We seek the pressure at which the density of Al2Ga2SbAs3 (Fmm2) equals 4.783 g/cm³ to within 0.010 g/cm³. The calculations use PET-MAD-S 1.6 as implemented in UPET. Runs are limited to 0, 1, 2, 3 and 4 GPa, and no intermediate settings are available.

A first calculation is made at 1 GPa and gives 4.676 g/cm³. So far the value is too low. It is known that pressure raises the density. The search therefore moves to 3 GPa, which gives 4.810 g/cm³. Since the results at 1 GPa and 3 GPa bracket the target, we choose 2 GPa, which lies between the two, and obtain 4.745 g/cm³. Between the neighbouring settings 2 GPa and 3 GPa the result passes the target of 4.783 g/cm³, but neither of them falls within the tolerance. Of the two, 3 GPa comes closest, with 4.810 g/cm³. Interpolating linearly, the target would be reached at about 2.6 GPa.